## Selecting a crystal by bulk modulus from crystals of space group P-6m2 that contain nitrogen

To find which of 13 crystals of space group P-6m2 that contain nitrogen has a bulk modulus of 388.91 GPa within 8.00 GPa, I calculated the candidates one by one using the unnamed code at the PBEsol level.

I list below the formation energy of the candidates, as known from earlier calculations.

| candidate | formation energy (eV/atom) |
|---|---|
| TiMo2CN2 | -0.9069 |
| Sc5AlN6 | -1.7824 |
| ScCu2N2Cl | -0.3721 |
| Zr2Mo3N5 | -0.9060 |
| TaW2N3 | -0.6104 |
| TiTaN2 | -1.5721 |
| Ta2Nb2VN5 | -1.3051 |
| ZrTaNb2N4 | -1.4322 |
| CrMo3N4 | -0.5935 |
| Nb2Mo3N5 | -0.8191 |
| NbMo2CN2 | -0.7409 |
| Zr2TiNbN4 | -1.6908 |
| ZrHf3N4 | -1.8617 |

For crystals of space group P-6m2 that contain nitrogen, earlier results indicate that the bulk modulus is mostly higher where the formation energy is higher. I chose the candidates accordingly.

I began with ZrTaNb2N4, which gave 324.66 GPa.

With the result too low, a higher formation energy was called for, and TiMo2CN2 (-0.9069 eV/atom) came next, giving 346.48 GPa.

This is too low, so I turned to a crystal with a higher formation energy: TaW2N3, whose formation energy is -0.6104 eV/atom. It gave 389.72 GPa.

This crystal is the one that was sought, and the search ended after three runs.